Identifying, among iron-doped crystals that contain silicon, a crystal with a given change in volume per atom

The question is which of 13 iron-doped crystals that contain silicon has a change in volume per atom of −0.53 %, within 0.05 %. The change in volume per atom is calculated with r2SCAN in the unnamed plane-wave code, one candidate at a time.

The candidates and their distance to the site's neighbours, as known from earlier calculations, are set out below.

| candidate | crystal structure | defect | mean distance to neighbours (Å) |
|---|---|---|---|
| RuSi | P2_13 | Fe-doped, cell of 64 atoms | 2.6490 |
| BaSi2 | Pnma | Fe-doped, cell of 48 atoms | 2.4364 |
| NiSi | Pnma | Fe-doped, cell of 32 atoms | 2.4551 |
| HfSiO4 | I4_1/amd | Fe-doped, cell of 48 atoms | 1.7559 |
| Zn2SiGeAs4 | I-4 | Fe-doped, cell of 32 atoms | 2.4022 |
| VCoSi | half-Heusler | Fe-doped, cell of 48 atoms | 2.3220 |
| Co3NiSi8 | Cmmm | Fe-doped, cell of 24 atoms | 2.2937 |
| Ti3MoSi4 | Pmmm | Fe-doped, −1.5% biaxial strain in the (010) plane, cell of 32 atoms | 2.6886 |
| SiC | P6_3mc | Fe-doped, cell of 48 atoms | 1.9013 |
| CoNiPt2Si4 | Pm | Fe-doped, cell of 32 atoms | 2.5115 |
| CoNi3Si8 | Cmmm | Fe-doped, cell of 24 atoms | 2.2834 |
| AlCo2Si2 | P-3m1 | Fe-doped, cell of 45 atoms | 2.4441 |
| Co3IrSi4 | R3 | Fe-doped, cell of 32 atoms | 2.5264 |

In earlier results for iron-doped crystals that contain silicon, the change in volume per atom mostly falls as the distance to the site's neighbours rises, and this relation guided which candidate came next.

A calculation for Fe-doped CoNiPt2Si4, the first candidate, yields −0.24 %. Too high a value calls for a larger distance to the site's neighbours, so Fe-doped RuSi, with 2.6490 Å, follows and gives −0.50 %. Its result meets the target of −0.53 % within the tolerance, which identifies it as the crystal sought.